Which of 9 crystals that contain lanthanum has a formation energy of -2.8668 eV/atom, to within 0.1000 eV/atom? The formation energy is calculated for one candidate at a time, with PBEsol in SIESTA 5.4.2. For each candidate the mean nearest-neighbour distance is known from earlier work, and the values are shown below.

| candidate | mean nearest-neighbour distance (Å) |
|---|---|
| LiLaAg4Ge4 (P4mm) | 2.69 |
| LiLaSnP2 (Pmmm) | 2.68 |
| LaRu3As2 (P6/mmm) | 2.62 |
| KLaAsCl (R3m) | 3.05 |
| La2InAgSb4 (P-4m2) | 3.13 |
| LaN (rock salt) | 2.63 |
| LaNi2Sn2 (I4/mmm) | 2.69 |
| KLaZr2O6 (I-42m) | 2.19 |
| La4BiSbO4 (P4/nmm) | 2.61 |

To guide the choice, we rely on earlier results for crystals that contain lanthanum: where the mean nearest-neighbour distance is larger, the formation energy is mostly higher as well.

We start with LaN. Its formation energy is calculated to be -1.6180 eV/atom. Too high. A smaller mean nearest-neighbour distance should help, so KLaZr2O6 is next, with a mean nearest-neighbour distance of 2.19 Å. It gives -3.4373 eV/atom. To bring the value up, we pick a crystal with a larger mean nearest-neighbour distance: La4BiSbO4, at 2.61 Å. This gives -2.8426 eV/atom. That is within the tolerance, so the search ends here after three runs.